This section looks for one among 14 crystals that contain boron with a shear modulus of 75.53 GPa, within 6.00 GPa. Candidates are calculated one at a time with PET-OMat-S in UPET. For each candidate, the mean nearest-neighbour distance is already known from earlier calculations. The following table gives these values.

```
candidate,structure,mean nearest-neighbour distance (Å)
AlInB4N6,P3m1,1.633
MnCr2CoB2,Cm,2.136
Ti2BC,P2_1/m,2.018
Ga6BSb4As3,R3m,2.475
Al3InB2P6,Cm,2.171
Al2BAsN4,Pm,1.765
AlBSbAs,Pm,2.277
MnCo2NiB2,Cm,2.120
AlInBAs3,Cm,2.268
NbAlB4,Pmmm,1.968
MnMoB8,P2/m,1.832
MoB,I4_1/amd,2.096
In3BSb4,Pm,2.589
Zr4BS2N,P-3m1,2.431
```

Earlier work on crystals that contain boron gives a rule. A larger mean nearest-neighbour distance mostly means a lower shear modulus. The search follows this rule.

1. The search starts with MoB. It gives 166.13 GPa.
2. The value is too high. So the search moves to a larger mean nearest-neighbour distance. The next candidate is Ga6BSb4As3 (2.475 Å), which gives 33.63 GPa.
3. A straight line through the last two results puts the target at a mean nearest-neighbour distance of about 2.355 Å. Of the candidates left, Zr4BS2N comes nearest, at 2.431 Å. It gives 97.39 GPa.

No crystal met the target. The search rule and the computed values together suggest a mean nearest-neighbour distance of 2.431 Å to 2.475 Å. Every untried candidate lies outside this range. In total, three runs were made. The closest result was 97.39 GPa, obtained for Zr4BS2N.